# Looking for the right band gap among crystals of space group I-4

Which of 15 crystals of space group I-4 has a band gap of 1.9 eV, within 0.2 eV? To find out, we calculate the band gap with PBE0@PBE in GPAW, one candidate at a time. These calculations start from structures that had already been relaxed with another method, r2SCAN. The mean atomic mass of every candidate is already known:

```
candidate  mean atomic mass (u)
SiGeO4                       27
InPS4                        46
Ga2HgS4                      67
SnSiO4                       35
Ba2WMoO8                     57
YGa2InN4                     50
Al2CdS4                      42
BPS4                         28
Zn4SiGeO8                    35
ZnAg2SnS4                    66
WMoPb2O8                     69
BaCaW2O8                     56
AlPS4                        31
Cd5Te4Se                    115
Ag2HgI4                     132
```

Past results for crystals of space group I-4 point the way, since a higher mean atomic mass in these crystals has mostly come with a smaller band gap.

YGa2InN4 goes first, and its band gap comes out at 3.0 eV. That is too high, so the next pick has a higher mean atomic mass: WMoPb2O8, at 69 u. It gives 4.9 eV. With WMoPb2O8, the value moved away from the target rather than toward it. The mean atomic mass is a guide, not the whole answer, so we carry on. As the value is above the target, Cd5Te4Se is tried next, having a higher mean atomic mass (115 u). It yields 1.9 eV. With this result, the search is over: this is the crystal we wanted, found after three runs.